This page records a search among 11 crystals with the cubic perovskite structure that contain oxygen for a longitudinal speed of sound of 5.7 km/s, within 0.1 km/s. Each candidate is calculated in turn with PET-OMAD-S in UPET. Already available for all candidates is the mean atomic mass, as listed below.

| candidate | mean atomic mass (u) |
|---|---|
| KTaO3 | 53.61 |
| BaWO3 | 73.83 |
| GeSnO3 | 47.87 |
| BaTiO3 | 46.64 |
| SrTiO3 | 36.70 |
| CaNbO3 | 36.20 |
| SnPbO3 | 74.78 |
| SrZrO3 | 45.37 |
| CaWO3 | 54.38 |
| BaPbO3 | 78.51 |
| SrHfO3 | 62.82 |

Earlier results for crystals with the cubic perovskite structure that contain oxygen show that those with a higher mean atomic mass mostly have a lower longitudinal speed of sound. This was used to guide the choice of candidates. The search is started with CaWO3. Its longitudinal speed of sound is found to be 5.9 km/s. Too high a value is found, so the search moves to a higher mean atomic mass. For SrHfO3, with 62.82 u, 6.3 km/s is obtained. Against the rule of thumb, SrHfO3 led further from the target, which shows that more than the mean atomic mass matters. The search is continued nonetheless. With the result above the target, BaWO3 is calculated next, as its mean atomic mass of 73.83 u is higher. This yields 5.7 km/s. The search is complete at this point. The crystal sought is this one, found after three runs.